We look for the biaxial strain in the (0001) plane that brings the volume per atom of Ni3PtSi4 (R3) to 11.916 Å³, with a tolerance of 0.020 Å³. Each run uses PBEsol in VASP 6.6.1. For this task, you pick your runs from -4.5, -3, -1.5 and 0 % and from nothing else.

At 0 %, the first calculation yields 12.022 Å³.

The current value is too high. From physics we know that stretching a crystal usually gives it more volume, so −3 % is the sensible next choice. It yields 11.773 Å³.

From a linear estimate, the target lies at about −1.3 %. You run the nearest setting, −1.5 %, which gives 11.902 Å³.

This lies within the tolerance, so the search stops.